The ionisation energy across films with (11-20) faces: finding a match

The task is to find, among 10 films with (11-20) faces, a crystal whose ionisation energy is 5.4 eV to within 0.1 eV. Each candidate is calculated in turn with PBE, using VASP. The following table shows the band gap for each candidate, as obtained in earlier calculations.

| candidate | crystal structure | film | band gap (eV) |
|---|---|---|---|
| KScTeS(11-20) | R3m | 8.1 Å | 1.60 |
| Sr3Ca2PbCl12(11-20) | – | 8 Å, Ca at the surface | 3.98 |
| Ge(11-20) | P6_3/mmc | 4.0 Å, H-capped | 2.62 |
| SrIn2SbP(11-20) | P6_3mc | 4.4 Å | 0.52 |
| Mg2PBr(11-20) | R3m | 12.7 Å | 0.99 |
| KInS2(11-20) | R-3m | 3.9 Å | 2.61 |
| Cd3TeSeS(11-20) | P3m1 | 8.8 Å | 1.35 |
| Ge2Sn(11-20) | P-3m1 | 6.4 Å, H-capped | 0.91 |
| Ag2BrCl(11-20) | R-3m | 8.1 Å | 1.15 |
| ScGaO3(11-20) | R3c | 5.2 Å | 2.71 |

Since earlier results for films with (11-20) faces show that those with a larger band gap mostly have a higher ionisation energy, we let the band gap guide our choice.

1. The first candidate is Ge2Sn(11-20), and the calculation gives 4.7 eV.
2. Too low. A crystal with a larger band gap should bring us closer, so we try KScTeS(11-20) with 1.60 eV, which gives 4.4 eV.
3. The result for KScTeS(11-20) moved away from the target, against the rule of thumb, so the band gap is not all that counts. We continue the search. Because the value is below the target, we look for a larger band gap and take ScGaO3(11-20) (2.71 eV). Its result is 6.5 eV.
4. Since we are above the target, the next candidate should have a smaller band gap. We choose KInS2(11-20), whose band gap is 2.61 eV, and get 5.3 eV.

This matches the target of 5.4 eV, so the search stops after four runs.